## Matching a required density of states near the Fermi level within a set of crystals that contain lanthanum

Among 14 crystals that contain lanthanum, a crystal with a density of states near the Fermi level of 0.34 states/eV per atom, within 0.04 states/eV per atom, was sought. Candidates were calculated one after another using r2SCAN in VASP. The table below gives the known mean atomic mass of each candidate.

```
candidate	mean atomic mass (u)
La2AlSi (Amm2)	83
SrLaGa8 (C2/m)	78
La2In (P6_3/mmc)	131
LaPt2 (cubic Laves)	176
NaLaHfNbO6 (F-43m)	53
LaNi5 (P6/mmm)	72
La2MgInAg4 (P4/mmm)	106
LaHg3 (Cu3Au type)	185
LaAlGe (P4/nmm)	80
LaSi (Pnma)	83
LaAl2Ge2 (P-3m1)	68
LaY (P3m1)	114
La2NiO4 (I4/mmm)	57
LaZrAl8 (C2/m)	45
```

For crystals that contain lanthanum, earlier results indicated that density of states near the Fermi level mostly rose with mean atomic mass, with a higher mean atomic mass giving a higher density of states near the Fermi level. Candidates were chosen accordingly. For the first candidate, La2NiO4, the calculated density of states near the Fermi level was 0.04 states/eV per atom. Being too low, the value called for a crystal with a higher mean atomic mass. La2AlSi, at 83 u, was chosen and gave 0.71 states/eV per atom. A straight line through the last two results gave about 69 u for the mean atomic mass at the target. The candidate left closest to this was LaAl2Ge2, at 68 u, and it gave 0.35 states/eV per atom. Its result lay close enough to the target of 0.34 states/eV per atom, so this was the crystal that was looked for.